PET-OMat-S calculations in UPET 0.3.1, one candidate at a time, are used to find which of 10 crystals that contain tin reaches an elastic constant C11 of 69.4 GPa within 2.0 GPa.

Previously calculated volumes per atom of the candidates are given below.

| candidate | volume per atom (Å³) |
|---|---|
| Cu2SnBi (P-6m2) | 20.6 |
| ZnSnTe2 (R-3m) | 28.0 |
| Ni3Au5Sn8 (P-3m1) | 21.0 |
| InCu2Sn (P-6m2) | 19.2 |
| WSnC2 (P3m1) | 14.7 |
| Au3Sn (I4/mmm) | 19.6 |
| Sr2SnBiP2 (P4mm) | 30.2 |
| AuSnBi (P3m1) | 27.5 |
| Cd2SnTe2Se (P-3m1) | 28.3 |
| SnSeS (R3m) | 26.1 |

Earlier results for crystals that contain tin show that a larger volume per atom mostly goes with a lower elastic constant C11, which guides the choice.

For WSnC2, the first candidate, the elastic constant C11 is 175.4 GPa. Too high. A larger volume per atom is needed, so Cd2SnTe2Se (volume per atom 28.3 Å³) is calculated, giving 72.6 GPa. Since the value lies above the target, we turn to Sr2SnBiP2, whose volume per atom is larger at 30.2 Å³. It gives 68.0 GPa. This crystal meets the target of 69.4 GPa, ending the search after three runs.